**Which strain along [001] under uniaxial stress gives ScPt3 (Cu3Au type) the Drude plasma energy we want**

This search looks for the strain along [001] under uniaxial stress that gives ScPt3 (Cu3Au type) a Drude plasma energy of 4.852 eV, within 0.008 eV. All runs use PBEsol in the unnamed code. Only a fixed set of settings is available for runs, namely 0, +1.5, +3 and +4.5 %.

Our first run is at 0 %, with a result of 4.893 eV.

The first run already used the setting at one end of the range, and the result came out too high. That leaves only the settings on one side, so the next run uses +3 %, which gives 4.801 eV.

A straight line through the last two runs reaches the target at about +1.3 %. The nearest available setting is +1.5 %, which gives 4.851 eV.

This falls inside the tolerance, so the search is finished.